Which of 11 crystals that contain aluminium reaches a Young's modulus of 207.28 GPa, within 9.00 GPa? We answer this with PET-OMAD-S in UPET 0.3.1, calculating one candidate at a time. From earlier calculations, the formation energy of every candidate is known:

```
candidate,structure,formation energy (eV/atom)
Sc3AlN4,P-6m2,-1.74
YSc2AlN4,R3m,-1.75
Li2AlPd,F-43m,-0.51
AlGa3SbP3,R3m,-0.31
AlGa3Ir4,Im-3m,-0.53
AlGaAsP,I2_12_12_1,-0.42
NbAl5,P6_322,-0.23
AlGa3Ag4S8,C2,-0.58
Sc4AlN5,Immm,-1.89
Al4Ga2Sb3As3,Cm,-0.23
MgAl3InCdS8,R3m,-1.02
```

Among crystals that contain aluminium, a higher formation energy mostly goes with a lower Young's modulus, according to earlier results. The search uses this to pick candidates. First, we calculate Al4Ga2Sb3As3 and obtain 78.54 GPa. Too low, so we choose MgAl3InCdS8, whose formation energy is lower at -1.02 eV/atom. Its result is 82.04 GPa. That is too low, so the next candidate has a lower formation energy: Sc3AlN4, at -1.74 eV/atom. It gives 204.59 GPa. This is the crystal the search looks for, so the search stops.